Locating the pressure at which Pb3Te2Se (P-3m1) attains a given mean nearest-neighbour distance

Using UPET with PET-OMat-S, we determine the pressure at which the mean nearest-neighbour distance of Pb3Te2Se (P-3m1) comes to 3.2037 Å, allowing a tolerance of 0.0030 Å. Runs are limited to 0, 1, 2 and 3 GPa, and no intermediate settings are available.

The initial calculation at 2 GPa yields 3.1562 Å. Physically, pressure usually brings the atoms closer together. As the value so far is too low, the next run was made with 0 GPa, which yields 3.2044 Å. The deviation from the target is now within the tolerance. In all, two runs were made. Between the runs, the value 3.2037 Å itself would correspond to roughly 0.03 GPa.